The target was an ionisation energy of 4.983 eV, within 0.030 eV, for AlTlAsP (P3m1), to be reached by choosing the thickness of a film with (11-20) faces. The calculations were done with PBE+D3 in PySCF. The structures used here had first been relaxed with PBEsol. No runs were possible at settings other than 4.1, 6.2, 8.2 and 10.3 Å.

The first calculation was done at 6.2 Å and gave 5.253 eV. The value was above the target. With only one run the direction was unknown, so a second run followed at 4.1 Å, giving 5.572 eV. Reversing direction, the next run was made at 8.2 Å, giving 5.194 eV. Still short of the target, the search went further in the same direction, to 10.3 Å. The value there was 4.976 eV. This met the target within the tolerance. In all, four runs were made.